Using Quantum ESPRESSO with LDA, I determine which of 9 crystals of space group Pa-3 has a formation energy of -0.74 eV/atom, to within 0.01 eV/atom, by calculating one candidate after another. Before starting, I collect the known mean nearest-neighbour distance of each candidate from earlier calculations in a table.

| candidate | mean nearest-neighbour distance (Å) |
|---|---|
| PdS2 | 2.183 |
| NiAs2 | 2.354 |
| MnS2 | 2.243 |
| CdTe2 | 2.825 |
| PdSe2 | 2.495 |
| CdS2 | 2.266 |
| MnSe2 | 2.375 |
| WS2 | 2.389 |
| AlSb | 2.627 |

Guide for the search: among crystals of space group Pa-3, earlier results show that a larger mean nearest-neighbour distance mostly comes with a higher formation energy.

My first calculation is for NiAs2. It gives -0.29 eV/atom.

Too high. The next candidate has a smaller mean nearest-neighbour distance: MnS2 (2.243 Å). The result is -0.74 eV/atom.

This is the crystal sought. The search is complete.